The question addressed here is what thickness of a film with (100) faces gives Si3C (Pmn2_1) a surface energy of 1.42 J/m², to within 0.01 J/m². Each step is a calculation with PBEsol, carried out in GPAW 26.7.0. The available settings are limited to 5, 6.7, 8.4 and 10 Å.

A first calculation at 5 Å returns 1.45 J/m².

The first run used a setting at one end of the available range, and its value was too high. Only settings on one side therefore remain, and the next is 6.7 Å, which gives 1.43 J/m². The result falls within the tolerance, which completes the search.